**Selecting among crystals of space group R3 by maximum zone-centre phonon frequency without LO shift**

Among 13 crystals of space group R3, we seek one with a maximum zone-centre phonon frequency without LO shift of 185 cm⁻¹, allowing a deviation of 20 cm⁻¹. Each candidate is calculated separately with PET-OMAD-S, using UPET. Earlier calculations give the mean nearest-neighbour distance of each candidate, and these values are listed in the following table.

<table>
<tr><th>candidate</th><th>mean nearest-neighbour distance (Å)</th></tr>
<tr><td>Mg6TeSe5</td><td>2.59</td></tr>
<tr><td>Mg2TiGeSe6</td><td>2.55</td></tr>
<tr><td>Li2TiWO6</td><td>1.88</td></tr>
<tr><td>Ag6BiPS6</td><td>2.39</td></tr>
<tr><td>Zn2Ge2N3Cl3</td><td>2.06</td></tr>
<tr><td>Li2HfMoO6</td><td>1.94</td></tr>
<tr><td>Li2MoSnO6</td><td>1.93</td></tr>
<tr><td>Mg2ZrTiS6</td><td>2.45</td></tr>
<tr><td>Ga3InO6</td><td>1.96</td></tr>
<tr><td>Zr3TeSe3S2</td><td>2.62</td></tr>
<tr><td>Zr6CN3</td><td>2.25</td></tr>
<tr><td>InAu4Sb</td><td>2.81</td></tr>
<tr><td>Al2Ga3InN6</td><td>1.93</td></tr>
</table>

Among crystals of space group R3, earlier results indicate that a larger mean nearest-neighbour distance mostly goes with a lower maximum zone-centre phonon frequency without LO shift, so the search was steered by the mean nearest-neighbour distance of each candidate.

The search starts with Zn2Ge2N3Cl3, whose maximum zone-centre phonon frequency without LO shift comes out at 713 cm⁻¹. To bring the value down, the search turns to InAu4Sb, which has a larger mean nearest-neighbour distance of 2.81 Å. Its result is 176 cm⁻¹. With this the search ended, since this crystal meets the target of 185 cm⁻¹, after two runs in total.